Target: a mean nearest-neighbour distance of 2.0641 Å (within 0.0005 Å) for ZrO2 (P4_2/nmc). The share of Zr replaced by Hf is varied and each setting is calculated with PBEsol in the unnamed plane-wave code. Calculations are available only at 0, 25, 50, 75 and 100 %.

Starting at 100 %, the run gives 2.0614 Å. Because the first run, at the end of the range, gave too low a value, all remaining candidates lie on one side. The next is 50 %, with a result of 2.0639 Å. The result meets the target of 2.0641 Å within the tolerance. The search is complete.